# Which of the crystals that contain aluminium has the wanted shear modulus?

Our goal is a shear modulus of 30 GPa, within 4 GPa, among 14 crystals that contain aluminium. We compute the shear modulus of one candidate after another with PET-MAD-S 1.6 in UPET 0.3.1.

From earlier calculations, each candidate has the following formation energy:

```
candidate    structure  formation energy (eV/atom)
Al3S4            Fd-3m                       -1.10
AlInBiP            R3m                       -0.13
AlAuPt10As2       Pmmm                       -0.33
YScAl2N4           R3m                       -1.61
Al4AsP3            R3m                       -0.70
AlGaIn2Sb4       I-42m                       -0.23
Al3In4P7           R3m                       -0.50
Al2GaSb2As       I-4m2                       -0.34
Y2Sc3AlN6         C2/m                       -1.90
AlGa5As6          P31m                       -0.46
Al5In2Sb6As         Cm                       -0.28
Al5As2P3         I-4m2                       -0.68
Ti4AlInN2        P-3m1                       -1.27
TiAl2Rh          P-6m2                       -0.54
```

Earlier results on crystals that contain aluminium point to a trend: where the formation energy is higher, the shear modulus is mostly lower. This trend guides the choice.

1. We begin the search with AlGa5As6 and obtain 40 GPa.
2. Since the value lies above the target, we move to a higher formation energy and take Al2GaSb2As, at -0.34 eV/atom. It yields 32 GPa.

The search ends at Al2GaSb2As: it gives 32 GPa, close enough to 30 GPa.